## Search over biaxial strain in the (0001) plane for the target density of Co3RuSi4 (R3)

The question is which biaxial strain in the (0001) plane gives Co3RuSi4 (R3) a density of 6.84 g/cm³, within 0.02 g/cm³. It was answered by calculations with PBE in the unnamed code. Bear in mind that we can only look at -2, -1, 0, +1 and +2 %, since those are the settings for which runs can be done here.

A first calculation at -2 % yields 7.17 g/cm³. The value so far is too high. Since stretching a crystal usually lowers its density, the next setting to try is -1 %, which gives 7.08 g/cm³. A straight-line estimate through the last two runs lands at about +1.7 %. Since +2 % is the nearest available setting, that was run next, giving 6.83 g/cm³. The search is finished: the result lies within the tolerance, reached in three runs.